This study addressed the pressure required for a volume per atom of 23.719 Å³ in HfSnSe2S2 (P3m1), within 0.100 Å³. The volume per atom was calculated with optB88-vdW using CP2K 2026.2. Only the settings 0, 1, 2 and 4 GPa were available for the calculations.

We started at 0 GPa and obtained 25.019 Å³. Because pressure lowers the volume per atom and the last result was too high, the search proceeded to 2 GPa. This run gave 23.716 Å³. With this value within the tolerance, the search ended.